This section searches 8 crystals of space group R3m for a bulk modulus of 48.9 GPa within 2.0 GPa, calculating one candidate at a time with PBEsol in VASP.

Earlier calculations provide the volume per atom for all candidates. These values are collected below.

| candidate | volume per atom (Å³) |
|---|---|
| Cd4HgS5 | 24.952 |
| Si7Ge | 20.356 |
| In4Sb2AsP | 30.636 |
| NaAgBrCl | 22.706 |
| NiS | 13.190 |
| Al3Ga2As3P2 | 21.797 |
| ZnBeTeSe | 22.405 |
| Si3Sn | 23.322 |

Within crystals of space group R3m, those with a larger volume per atom have in earlier results mostly shown a lower bulk modulus. The next candidate is chosen with this in mind.

The first candidate is Cd4HgS5, whose bulk modulus comes out as 61.4 GPa. The result exceeds the target. The next candidate is therefore In4Sb2AsP, whose volume per atom is larger at 30.636 Å³. Its result is 49.5 GPa. This crystal is therefore the one sought, and the search ends.